## Screening crystals that contain phosphorus by volume per atom

The question: which of 13 crystals that contain phosphorus has a volume per atom of 15.956 Å³, within 0.500 Å³? The volume per atom is calculated with PBE in GPAW 26.7.0, for one candidate at a time.

For each candidate we already have the mean atomic mass:

```
candidate   structure  mean atomic mass (u)
AgPS3            C2/m                    47
Al3PN2           Imm2                    23
AlBP2              Pm                    25
V2PBr            Amm2                    53
Ga2PN            P3m1                    46
In8Sb3P5           Pm                    90
Al2GaAs2P        P3m1                    51
In4P3N          P-43m                    71
Ta3NbAs6P2         Cm                    96
AlBP2           P-4m2                    25
In6SbAs4P        P3m1                    95
AlIn2As2P       I-4m2                    73
Al3As2P         I-4m2                    44
```

Earlier results for crystals that contain phosphorus show a pattern. Those with a higher mean atomic mass mostly have a larger volume per atom. This guides our choice.

We begin with V2PBr. It gives 18.077 Å³. That is too high. So we pick a crystal with a lower mean atomic mass: Ga2PN, whose mean atomic mass is 46 u. It gives 16.476 Å³. Drawing a straight line through the last two results suggests a mean atomic mass of about 44 u. Next is Al3As2P, which comes nearest with 44 u. It returns 22.656 Å³. This goes the wrong way. Al3As2P breaks the rule of thumb, which shows that the mean atomic mass alone does not decide. The search continues. A lower mean atomic mass should bring the value down. So we try Al3PN2, at 23 u. The result is 13.406 Å³. The value falls short. We choose AlBP2 (Pm) next, since its mean atomic mass, 25 u, is higher. It gives 16.152 Å³. This is the crystal we were looking for.